Tuning the lattice parameter c of Ni3Sn2S2 (R-3m) by share of Ni replaced by Co

The lattice parameter c of Ni3Sn2S2 (R-3m) is to be brought to 13.0191 Å, within 0.0080 Å, by choosing the share of Ni replaced by Co. The calculations use VASP 6.6.1 with PBEsol. Calculations can be done at 0, 33.3, 66.7 and 100 % and at no other setting.

The first value, obtained at 0 %, is 13.0356 Å. A value that is too high at the outermost setting leaves a single direction open. The search therefore continues with 33.3 % and obtains 13.0355 Å.

Moving in the same direction, since the last step did not go far enough, the next run at 66.7 % yields 12.9955 Å. The neighbouring settings 33.3 % and 66.7 % give results on either side of 13.0191 Å, but neither lies within the tolerance. The closer of the two is 33.3 %, with 13.0355 Å. A straight line between the two results reaches 13.0191 Å at about 47 %.

The table below lists every run described above, in the order in which it was made.

\begin{tabular}{lr}
\hline
share replaced (\%) & c (Å) \\
\hline
0 & 13.0356 \\
33.3 & 13.0355 \\
66.7 & 12.9955 \\
\hline
\end{tabular}